**Setting biaxial strain in the (0001) plane for a target density in Ti3CN2 (P-3m1)**

Which biaxial strain in the (0001) plane gives Ti3CN2 (P-3m1) a density of 5.303 g/cm³? The tolerance is 0.005 g/cm³. Runs with GFN1-xTB in tblite settle this. The permitted settings are 0, +0.5, +1 and +1.5 %. Runs at other settings are not possible.

The search starts at 0 %. The value there is 5.399 g/cm³.

The result up to now is too high. The relevant fact is that stretching a crystal usually lowers its density. This points toward +1 %. At +1 % the value is 5.336 g/cm³.

By a linear estimate, the target lies near +1.52 %. The next run uses +1.5 %, which is nearest. It gives 5.305 g/cm³.

This is close enough to the target. No further runs are needed.